TiMoSi3Ge (C2): biaxial strain in the (001) plane required for a target mean nearest-neighbour distance

We seek the biaxial strain in the (001) plane at which the mean nearest-neighbour distance of TiMoSi3Ge (C2) reaches 2.5246 Å within 0.0005 Å, using calculations with PBEsol in VASP 6.6.1. Calculations are available only at -2.25, -1.5, -0.75 and 0 %.

We start at −2.25 %, which gives 2.5318 Å. With the first run at an end of the range and its value too high, the remaining candidates all lie on one side. −0.75 % comes next and yields 2.5249 Å. The target of 2.5246 Å is thus met within tolerance, after two runs.